The task is to find which of 9 crystals of space group C2/m has a maximum zone-centre phonon frequency without LO shift of 780.05 cm⁻¹, within 20.00 cm⁻¹. The maximum zone-centre phonon frequency without LO shift is calculated for one candidate at a time with MACE-MPA-0+D3(BJ) in MACE. Each candidate's mean atomic mass is known in advance. The values are:

```
candidate  mean atomic mass (u)
ZrHf2S6                    71.2
LiBiBr4                    89.3
Mg4ZrTiO8                  26.0
Zr3Se4S2                   72.6
AlGaO3                     28.9
LaSc4InN6                  43.1
Zr3GeO8                    39.5
HfSn2Se6                   98.9
GaAgCl4                    53.2
```

Earlier results for crystals of space group C2/m show that those with a higher mean atomic mass mostly have a lower maximum zone-centre phonon frequency without LO shift. This guides which candidate to try next. First up is HfSn2Se6, with a result of 205.54 cm⁻¹. The result is below the target. We move to a crystal with a lower mean atomic mass, Zr3GeO8 at 39.5 u, and obtain 753.97 cm⁻¹. Too low, so we choose a lower mean atomic mass. The next candidate is AlGaO3 (28.9 u), which gives 777.80 cm⁻¹. Since this matches 780.05 cm⁻¹ within the tolerance, the search ends with this crystal.